**Screening of crystals that contain potassium for a target volume per atom**

The question addressed was which of 9 crystals that contain potassium attains a volume per atom of 12.405 Å³, within 0.600 Å³. The volume per atom was calculated successively for single candidates, using PBE with GPAW 26.7.0.

Known values of the mean atomic mass for the candidates are listed as follows.

| candidate | mean atomic mass (u) |
|---|---|
| KNbO3 (R3m) | 36 |
| KLaBr2Cl2 (R3m) | 68 |
| KNbH3 (cubic perovskite) | 27 |
| KSbN2O8 (R-3) | 26 |
| K2CuAs (Cmcm) | 54 |
| K4BiAsO5 (Amm2) | 47 |
| K2Sn2CS (P3m1) | 60 |
| KTaO3 (cubic perovskite) | 54 |
| K2PdH4 (I4/mmm) | 27 |

Among crystals that contain potassium, a higher mean atomic mass has mostly been found together with a larger volume per atom in earlier results. The choice of the next candidate is guided by this.

For K2Sn2CS, calculated first, the result was 25.676 Å³. A result above the target was obtained, so KNbO3 was selected, having a lower mean atomic mass of 36 u. The calculation gave 13.370 Å³. The value exceeds the target. Accordingly, KNbH3, whose mean atomic mass is lower at 27 u, was calculated next and yielded 12.586 Å³. This crystal meets the tolerance and is recorded as the result of the search, which required three runs.